For SiGe (Pmma), which strain along [001] under uniaxial stress gives a minimum direct gap of 1.037 eV within 0.010 eV? Calculations with mBJ in VASP 6.6.1 decide. Before these calculations, the structures had been relaxed with PBEsol. Only the settings -2.4, -1.6, -0.8 and 0 % are available for calculation.

At 0 %, the first run gives 1.257 eV. Since the first run already sat at an end of the range and came out too high, every remaining candidate lies on one side of it. Next: −0.8 %. Result: 1.230 eV. Since the last step did not go far enough, the next run is further on, at −2.4 %. Result: 1.040 eV. The result lies within the tolerance around the target 1.037 eV. The search stops after three runs.